The maximum zone-centre phonon frequency without LO shift of 11 crystals that contain gallium is calculated one candidate at a time, with PET-MAD-S 1.6 in UPET, until one comes within 20.00 cm⁻¹ of 509.23 cm⁻¹. For each candidate, the bulk modulus has been determined in earlier calculations:

```
candidate	structure	bulk modulus (GPa)
AlGa2AsN2	C222_1	132.76
LaGa3Au	I-4m2	80.95
Al3Ga3P2N4	Cm	147.59
Al2GaIn3Sb3As3	Cm	51.44
Y6ZnGaC2	Fm-3m	85.11
CaZrGa2Pb2	Amm2	51.56
SrGa2	P6/mmm	46.52
Al2GaSb3	P3m1	50.39
AlGaIn2Sb4	P3m1	46.01
Ga3InAs4	P-43m	60.08
GaBP2	Ima2	113.61
```

In selecting candidates, use was made of the observation that crystals that contain gallium with a higher bulk modulus mostly have a higher maximum zone-centre phonon frequency without LO shift, according to earlier results. For the first candidate, AlGa2AsN2, the maximum zone-centre phonon frequency without LO shift comes out as 633.99 cm⁻¹. This result is too high, so a crystal with a lower bulk modulus is taken next: GaBP2, with 113.61 GPa. It gives 708.59 cm⁻¹. For GaBP2, the value departs from the target against the expected trend. This shows that other factors besides the bulk modulus play a part. The search continues. Since the result is too high, LaGa3Au is chosen next for its lower bulk modulus of 80.95 GPa. Its calculated value is 220.62 cm⁻¹. The value falls short of the target. The next candidate therefore has a higher bulk modulus: Y6ZnGaC2, at 85.11 GPa, which gives 518.99 cm⁻¹. Its value lies within the tolerance, and it is thus the crystal sought.